Which of the crystals of space group Cm that contain arsenic meets a target density

Among 13 crystals of space group Cm that contain arsenic, one with a density of 4.050 g/cm³, within 0.200 g/cm³, is sought. Each candidate gets a separate r2SCAN calculation in GPAW.

The mean atomic mass is already known for every candidate:

| candidate | mean atomic mass (u) |
|---|---|
| Ga4As3P | 66.8 |
| In4As3P | 89.4 |
| TaNb3As2P2 | 83.9 |
| Al3InBi3As | 112.2 |
| Ta2Nb4AsP5 | 80.3 |
| Ga3In2SbAs4 | 86.0 |
| TaNbWMoAs8 | 96.1 |
| Al6Ga2As7P | 53.5 |
| Al5Sb4As | 69.7 |
| Al2InSb2As | 81.2 |
| AlGa4SbAs4 | 72.7 |
| Ga8As7P | 69.6 |
| Al4As3P | 45.5 |

The choice draws on earlier results for crystals of space group Cm that contain arsenic: there, a higher mean atomic mass usually comes with a higher density.

The first run, on Al2InSb2As, yields 4.696 g/cm³.

Since the result lies above the target, AlGa4SbAs4 comes next, with a lower mean atomic mass of 72.7 u. Its value is 5.034 g/cm³.

For AlGa4SbAs4, the result moved away from the target. The mean atomic mass is only a rough guide, and another candidate comes next. Since the result lies above the target, Ga4As3P comes next, with a lower mean atomic mass of 66.8 u. Its value is 4.981 g/cm³.

Above the target. Next is Al6Ga2As7P, whose mean atomic mass is lower at 53.5 u, giving 3.929 g/cm³.

This crystal fits the target, and no further candidates are needed.